We have 10 crystals that contain germanium. We want one with a density of 3.9 g/cm³, give or take 0.1 g/cm³. Each candidate is calculated in turn with PET-OMAD-S+D3(BJ) in UPET 0.3.1. For each candidate, the mean atomic mass is already known:

| candidate | structure | mean atomic mass (u) |
|---|---|---|
| Si5GeN8 | Pm | 23 |
| In4GeSb2Te | I-42m | 113 |
| Hf3GeO8 | P312 | 61 |
| Si4GeC5 | R3m | 25 |
| Rb2GeSnBr6 | P4/mmm | 84 |
| Hf5GeN8 | Pm | 77 |
| GeO2 | P6_222 | 35 |
| SiGePbN4 | Pm | 52 |
| MgGeN2 | I-42d | 31 |
| GeO2 | Pccn | 35 |

For crystals that contain germanium, mean atomic mass and density tend to rise together. A higher mean atomic mass mostly means a higher density. This trend steers the search.

Starting with Si5GeN8, we obtain 3.6 g/cm³.

We are below the target. We pick a crystal with a higher mean atomic mass. That is MgGeN2, with 31 u, and it gives 4.5 g/cm³.

The linear estimate from the last two results is a mean atomic mass of about 26 u. Among the remaining candidates, Si4GeC5 is nearest, with 25 u. The result is 3.9 g/cm³.

This is the crystal we wanted. No further candidates are needed.